For LiAlO2 (R-3m), we search for the biaxial strain in the (0001) plane at which the minimum optical phonon frequency equals 246.4 cm⁻¹ within 1.0 cm⁻¹. All runs use PBEsol in Quantum ESPRESSO 7.5. Runs are possible at -1, -0.5, 0, +0.5 and +1 %, and at no other setting.

The first run, at 0 %, gives 250.7 cm⁻¹. The value is too high. A single run cannot show the direction, so a second run at +1 % follows and gives 240.9 cm⁻¹. The linear estimate from the last two runs points to about +0.44 %. We run at +0.5 %, the closest available setting, and obtain 245.8 cm⁻¹. With this run the target 246.4 cm⁻¹ is met within the tolerance. The search is complete after three runs.